This section determines the pressure that brings the elastic constant C11 of LuVO4 (I4_1/amd) to 342.6 GPa within 4.0 GPa. The calculations use PBEsol in VASP. The setting must come from the list 0, 3, 6 and 9 GPa, as these are the only values at which a run is possible.

The search opens with a run at 6 GPa. It yields 319.3 GPa. The result lies below the target. Since a single run does not show the direction, we try 9 GPa next and obtain 341.8 GPa. The value falls within the tolerance, which concludes the search.